We look for the pressure that brings the Young's modulus of TiNi2Sn (Heusler) to 139.63 GPa, to within 1.00 GPa, calculating with PBEsol in VASP 6.6.1. The settings available for the runs were 0, 2, 4, 6 and 8 GPa, and no others.

The first run, at 4 GPa, gives 129.37 GPa.
The result falls short of the target, and one run gives no direction, so the next run is at 6 GPa. It gives 134.58 GPa.
A linear estimate from the last two runs puts the target near 7.9 GPa, so we run at 8 GPa, the closest setting available, and get 139.62 GPa.
The result is within the tolerance, so the search is complete after three runs in total.

Below is the full list of runs from this part of the work, in chronological order.

| pressure (GPa) | Young's modulus (GPa) |
|---|---|
| 4 | 129.37 |
| 6 | 134.58 |
| 8 | 139.62 |